## How the biaxial strain in the (001) plane is chosen to give Ta2O5 (C2/c) a wanted band gap

For Ta2O5 (C2/c), a band gap of 4.680 eV is wanted, with a tolerance of 0.010 eV. The biaxial strain in the (001) plane is changed from run to run, and the band gap is calculated each time with G0W0@r2SCAN in VASP. For the relaxation of the crystal structures, which was done before these calculations, HSE06 had been used. For this question, the settings at which runs can be carried out are 0, +0.5, +1 and +1.5 %, and no others.

To begin with, a calculation is made at 0 %. It gives 4.708 eV. The search was started at an extreme setting, and the result came out too high. Only one direction is left open. With +1 %, the next run yields 4.615 eV. If a straight line is drawn through the last two results, the target is reached at about +0.30 %. The run is made at the nearest available setting, +0.5 %, and gives 4.659 eV. The search ends here without success. Between 0 % and +0.5 % there is no further setting, and the target of 4.680 eV is passed somewhere between their results, yet both lie outside the tolerance. +0.5 % gives the nearest value, 4.659 eV. Interpolating linearly, about +0.29 % would be needed.